Sought: the share of Al replaced by Ga that gives AlP (zinc blende) a density of 2.308 g/cm³, within 0.090 g/cm³. All runs were made with PBEsol in GPAW. No settings other than 0, 25, 50, 75 and 100 % were considered in the calculations.

At 25 %, the first run yields 2.773 g/cm³.

The result lies above the target. To find the direction, a second run is performed at 50 %, which yields 3.201 g/cm³.

The last step moved away from the target. A run at 0 %, on the other side, gives 2.344 g/cm³.

This value lies within the tolerance, so the search was concluded after three runs.